## A search over the pressure for the lattice parameter a of ZnAl2O4 (spinel)

At which pressure does the lattice parameter a of ZnAl2O4 (spinel) come to 7.9308 Å, within 0.0060 Å? This is determined here with rigid-ion Morse calculations carried out in LAMMPS. Only the settings 0, 3, 6 and 12 GPa are available for the runs.

The first calculation, at 0 GPa, gives 8.0521 Å. Pressure usually shortens the lattice parameters, as is known from physics. With the current value too high, this fixes the side on which the next setting lies, and 6 GPa was therefore run. Its result was 7.9858 Å. A linear estimate from the last two points puts the target at roughly 11.0 GPa. The next run is therefore made at 12 GPa, the nearest available setting, and gives 7.9270 Å. The value now agrees with the target of 7.9308 Å within the tolerance, and the search is complete after three runs.